Which of the crystals that contain lithium has the wanted elastic constant C11

Which of 10 crystals that contain lithium has an elastic constant C11 of 55.30 GPa, within 4.00 GPa? We calculate the elastic constant C11 for one candidate at a time with LDA in SIESTA 5.4.2. Each candidate's volume per atom, taken from earlier calculations:

```
candidate   structure  volume per atom (Å³)
LiBiO3           R-3c                12.017
LiCu3O2          R-3m                11.847
NaLiSe         P4/nmm                20.729
KLiSe          P4/nmm                22.545
RbLiSe         P4/nmm                24.534
CsLiSe         P4/nmm                26.593
LiAl2AgSe4        I-4                23.009
LiGa2Ni       Heusler                11.971
Li2CdPb       Heusler                18.155
LiGa2Pt       Heusler                13.843
```

In crystals that contain lithium, a larger volume per atom tends to come with a lower elastic constant C11. Earlier results show this, and it steers the next pick. The first calculation, for Li2CdPb, gives an elastic constant C11 of 61.01 GPa. We need to come down, so we choose NaLiSe, whose volume per atom is larger, at 20.729 Å³. This gives 56.51 GPa. This is the crystal we looked for.